For HfTiPb2O6 (P4mm), we search for the pressure that yields a lattice parameter a of 4.02 Å within 0.01 Å, running PW91 calculations in SIESTA. We restrict the runs to 0, 5, 10, 15 and 20 GPa, and no intermediate settings are computed.

The search starts at 0 GPa, where the result is 4.04 Å. The value so far is too high. Since pressure usually shortens the lattice parameters, the search moves to 5 GPa, which gives 4.01 Å.

The value now falls within the tolerance, which ends the search after two runs. The runs, interpolated, give exactly 4.02 Å at about 3.33 GPa.